This part searches for a value of the strain along the line at right angles to a shortest lattice vector under uniaxial stress that brings the mean nearest-neighbour distance of HfVS4 (single layer) to 2.4266 Å. Results within 0.0005 Å count as a match. The method is MACE-MPA-0, and the program is MACE. Runs are possible only at the following settings: -1.6, -0.8, 0, +0.8 and +1.6 %.

The first run, at 0 %, gives 2.4243 Å. So far the result is too low. Since stretching a crystal usually moves its atoms apart, the next setting should be +1.6 %. The run with +1.6 % gives 2.4289 Å. Following a straight line through the last two points, the target lies near +0.80 %. The next run is therefore at +0.8 %. It gives 2.4268 Å. This is within the tolerance. The search is complete.